Sought here is a crystal among 10 crystals of two elements with a minimum direct gap of 2.49 eV, within 0.30 eV. Values come from PBE+D3(BJ) in GPAW, one candidate at a time. Relaxation of the structures had been done with r2SCAN ahead of these runs.

The table below lists the mean atomic mass of each candidate, which is already known.

| candidate | structure | mean atomic mass (u) |
|---|---|---|
| MgSe | wurtzite | 52 |
| KCl | rock salt | 37 |
| ZnO | P4_2/mnm | 41 |
| SiO2 | I-42d | 20 |
| MgSe | zinc blende | 52 |
| Ca3P4 | Fdd2 | 35 |
| ZnSe | zinc blende | 72 |
| CdSb2 | Pna2_1 | 119 |
| BeF2 | P6_222 | 16 |
| BeO | P4_2/mnm | 13 |

Guiding the choice is a trend from earlier results for crystals of two elements: those with a higher mean atomic mass mostly have a smaller minimum direct gap.

A first calculation, for BeO, returns 7.29 eV.

With the value too high, ZnSe is tried next for its higher mean atomic mass of 72 u. Result: 1.33 eV.

That is too low, so a crystal with a lower mean atomic mass is next: MgSe (wurtzite), whose mean atomic mass is 52 u. It gives 2.67 eV.

The search ends here, after three runs: this crystal meets the target, 2.49 eV.